We determine the biaxial strain in the (100) plane for which the band gap of LuScSi2O7 (C2) equals 4.69 eV within 0.02 eV, and we do so by running optB88-vdW calculations in VASP. We first relax all structures with PBEsol and then carry out the calculations on them. For this question, the available settings are 0, +1.2, +2.4 and +3.6 %, and we cannot compute any values in between.

We begin with a run at 0 %, which gives 4.79 eV. I start at one end of the range, and the result is too high. This leaves settings on one side only. With +2.4 %, the value becomes 4.59 eV. A straight line through the last two runs reaches the target at about +1.2 %. The nearest available setting is +1.2 %, which gives 4.70 eV. The search stops here, with three runs in total, because this value matches 4.69 eV closely enough.

To keep track of the steps, the table below sets out every run in the order in which it happens.

```
strain (%)	band gap (eV)
0	4.79
2.4	4.59
1.2	4.70
```